The aim here is to find the pressure at which Ag5Br4F (I4/mmm) has a lattice parameter c of 5.475 Å, to within 0.006 Å, using PET-MAD-S 1.6 in UPET 0.3.1. Runs can be carried out at 0, 1.5, 3 and 6 GPa but not in between or beyond these settings.

At 0 GPa, the starting point, the result is 5.501 Å. It is well established that pressure usually shortens the lattice parameters. With the current value too high, the sensible next choice is 1.5 GPa, and it yields 5.476 Å. The result falls within the tolerance, which completes the search in two runs.